# Finding the pressure that gives Sr2Zr2Se5O (Amm2) a target volume per atom

For Sr2Zr2Se5O (Amm2), I searched for the pressure that brings the volume per atom to 24.76 Å³ ± 0.20 Å³. All runs used PBE in GPAW 26.7.0. The available settings are limited to 0, 1.5, 3 and 4.5 GPa, and I have no runs at any other value.

Starting point: 0 GPa, result 27.34 Å³. The last value was too high. Because pressure lowers the volume per atom, I chose 3 GPa for the next run, and it gave 25.03 Å³. That moved toward the target but fell short. Going further, to 4.5 GPa, gave 24.27 Å³. This search stops without a setting that meets the tolerance. The target of 24.76 Å³ falls between the results of the adjacent settings 3 GPa and 4.5 GPa, and neither is close enough. The best available is 3 GPa, which gave 25.03 Å³. A linear estimate between them places the target at about 3.5 GPa.